**Finding the biaxial strain in the (001) plane that gives ZrTi5N6 (C2/m) a chosen volume per atom**

At which biaxial strain in the (001) plane does the volume per atom of ZrTi5N6 (C2/m) equal 10.26 Å³, within 0.02 Å³? Calculations with SevenNet-l3i5 in SevenNet settle it. Only -2, -1, 0, +1 and +2 % can be used. Other settings are not available for runs.

The opening run uses 0 %. It yields 10.04 Å³. The value so far is too low. It is known that stretching a crystal usually gives it more volume. The next setting is therefore +2 %. It gives 10.27 Å³.

The target is met. The search ends here, after two runs. By interpolation, the setting for exactly 10.26 Å³ is about +1.91 %.